The question is at which share of Zn replaced by Cd the lattice parameter c of Zn (hcp) reaches 5.1641 Å, within 0.0050 Å. I answered it with SevenNet-l3i5 calculations in SevenNet 0.13.0. Calculations can only be done at 0, 2.78, 4.17 and 6.25 %.

Starting at 0 %, the result is 5.1238 Å. The opening run was at the limit of the settings and gave too low a value. All other settings are therefore on the same side, and 4.17 % came next. It returned 5.1852 Å. The straight line through the two most recent points crosses the target at about 2.7 %. Running at 2.78 %, the nearest option, gives 5.1617 Å. The value is acceptably close to 5.1641 Å, so no further runs are needed.